**Which of the crystals of space group P4/mmm has the wanted density**

The task is to find, among 13 crystals of space group P4/mmm, one with a density of 7.563 g/cm³, give or take 0.200 g/cm³. Each candidate is calculated in turn with PBE in VASP 6.6.1. Before any calculation, the mean atomic mass of every candidate is at hand:

<table>
<tr><th>candidate</th><th>mean atomic mass (u)</th></tr>
<tr><td>Hg2O</td><td>139.06</td></tr>
<tr><td>CuSi</td><td>45.82</td></tr>
<tr><td>Y2MgC2</td><td>45.23</td></tr>
<tr><td>SbSe4</td><td>87.53</td></tr>
<tr><td>Cr3N</td><td>42.50</td></tr>
<tr><td>LaZr</td><td>115.07</td></tr>
<tr><td>In5Sb</td><td>115.98</td></tr>
<tr><td>AgSb2</td><td>117.13</td></tr>
<tr><td>Ca3Zr2N</td><td>52.78</td></tr>
<tr><td>LiReH6</td><td>24.90</td></tr>
<tr><td>InBiSe2</td><td>120.44</td></tr>
<tr><td>LiSi3N2</td><td>19.87</td></tr>
<tr><td>PdIrSi4</td><td>68.50</td></tr>
</table>

For crystals of space group P4/mmm, the mean atomic mass and the density tend to rise together. Earlier results show that a higher mean atomic mass mostly means a higher density. The search follows that hint.

We start with AgSb2. The calculation gives 7.156 g/cm³.

That is too low, so the next candidate should have a higher mean atomic mass. The choice is InBiSe2, whose mean atomic mass is 120.44 u. It gives 7.496 g/cm³.

It lies within the tolerance, so this is the crystal that was sought. The search took two runs.